The goal is a minimum optical phonon frequency of 135.3 cm⁻¹ for Si (I4_1/amd), within 0.4 cm⁻¹. We change the strain along [110] under uniaxial stress and calculate the minimum optical phonon frequency with MACE-MPA-0, using MACE 0.3.16. Pick the setting from this list: 0, +1.5, +3 and +4.5 %. Other values cannot be run.

Run 1 is at 0 %. We get 141.6 cm⁻¹. The first setting was at the edge of the range. Its result is too high. The remaining settings all lie on one side of it. Next comes +3 %, which gives 135.0 cm⁻¹. That meets the target of 135.3 cm⁻¹. No more runs are needed.